The question is which of 11 crystals that contain mercury has a band gap of 1.16 eV, within 0.05 eV. It is answered by calculating the band gap of the candidates one by one, with HSE06 in the unnamed code.

Before the search is started, the mean atomic mass is known for every candidate, as shown below.

| candidate | mean atomic mass (u) |
|---|---|
| Mg4CdHg5Te10 (C2) | 124.4 |
| Mg2CdHg2Te5 (I-4m2) | 120.0 |
| Cu2HgSiSe2S2 (Fmm2) | 72.2 |
| Cu2HgSiSe3S (Cm) | 78.1 |
| ZnHg3Te4 (P-43m) | 147.2 |
| Ag2HgSiTe4 (I-42m) | 119.4 |
| Li2HgSiSe4 (I-42m) | 69.8 |
| Mg3HgTe4 (P-43m) | 98.0 |
| MgHgTe2 (I-42d) | 120.0 |
| ZnCdHgO3 (C2/m) | 71.1 |
| Cu2HgSiS4 (I-42m) | 60.5 |

From earlier results it is known that, for crystals that contain mercury, the band gap is mostly smaller when the mean atomic mass is higher. This rule, which is limited to crystals that contain mercury, is followed here.

To begin with, the band gap of ZnCdHgO3 is calculated. It is 1.64 eV.

This result is too high, so a crystal with a higher mean atomic mass is chosen next: Mg3HgTe4, whose mean atomic mass is 98.0 u. It gives 1.96 eV.

With Mg3HgTe4, the search has moved away from the target, contrary to the rule of thumb. Mean atomic mass is thus only a rough guide, and further candidates are tried. A higher mean atomic mass should bring the value down, so ZnHg3Te4 is chosen, with 147.2 u. Its result is 0.43 eV.

By a linear estimate through the last two points, a mean atomic mass of about 123.7 u would be needed. Of the candidates not yet calculated, Mg4CdHg5Te10 comes nearest, at 124.4 u, and its result is 1.20 eV.

This result lies within the tolerance, and the search among the crystals is stopped here after four runs.